From 9 crystals that contain indium, a crystal is to be identified whose band gap is 0.47 eV, within 0.03 eV. The band gap is obtained one candidate at a time from AM05 calculations in VASP 6.6.1. Prior to the calculations, each crystal structure had been relaxed with PBE.

The candidates are listed below together with their known mean atomic mass.

| candidate | mean atomic mass (u) |
|---|---|
| Al2Ga2InSb5 (Cm) | 92 |
| GaIn3Te2Se2 (F222) | 103 |
| Y2GaInN4 (P-42m) | 52 |
| GaInAsN (R3m) | 68 |
| AlIn2Cu3O6 (C2/m) | 45 |
| LaGaIn2O6 (R3) | 53 |
| YSc6InN8 (C2/m) | 37 |
| InP (zinc blende) | 73 |
| GaIn2As3 (Cc) | 87 |

The choice is guided by earlier results for crystals that contain indium: where the mean atomic mass is higher, the band gap mostly takes a smaller value.

For GaInAsN, the first candidate, the calculation gives 0.00 eV.

The result lies below the target. The next choice is therefore Y2GaInN4, whose mean atomic mass of 52 u is lower. Its result is 0.44 eV.

The search is thus complete: this crystal meets the requirement within the tolerance.